The task is to identify, from 12 crystals that contain gallium, a crystal whose band gap equals 0.48 eV within 0.10 eV. I proceed candidate by candidate, calculating the band gap with PBE in the unnamed plane-wave code.

I begin with the volume per atom of the candidates, known from earlier calculations and given in the table below.

| candidate | structure | volume per atom (Å³) |
|---|---|---|
| Al3GaAsP3 | Cm | 21.5 |
| Ga3InAs4 | Cm | 25.1 |
| GaAlSb2 | R3m | 30.1 |
| AlGaAsP | I2_12_12_1 | 22.2 |
| AlGaO3 | R-3c | 9.5 |
| AlGa4As5 | I-4m2 | 23.7 |
| Al3Ga3As4P2 | Cm | 22.6 |
| GaN | zinc blende | 11.8 |
| Ga4As2PN | Cm | 19.6 |
| Ga4Sb3As | Amm2 | 28.4 |
| Ba2TaGaO6 | P4/mmm | 13.6 |
| AlGaSiO5 | Pc | 11.6 |

Earlier results for crystals that contain gallium show that those with a larger volume per atom mostly have a smaller band gap. I use this to guide the choice of the next candidate. I began with AlGaSiO5, for which the band gap comes out as 3.81 eV. Since the value exceeds the target, the next candidate should have a larger volume per atom. I chose GaAlSb2 (30.1 Å³) and obtained 0.17 eV. The straight line through the previous two points meets the target at a volume per atom near 28.5 Å³. I chose Ga4Sb3As, at 28.4 Å³, as the nearest remaining candidate and found 0.00 eV. Against the tendency I had assumed, Ga4Sb3As moves the value away from the target. This shows that the volume per atom does not determine everything. The search continues. As the value is too low, I went on to Ga3InAs4, whose volume per atom of 25.1 Å³ is smaller. The calculation gives 0.00 eV. Since the value falls short of the target, the next candidate should have a smaller volume per atom. I chose AlGaAsP (22.2 Å³) and obtained 1.32 eV. From the last two results, a linear estimate gives a volume per atom of about 24.0 Å³ for the target. The candidate left with the closest volume per atom is AlGa4As5 (23.7 Å³), and it gives 0.45 eV. I stop here, since this crystal meets the target of 0.48 eV.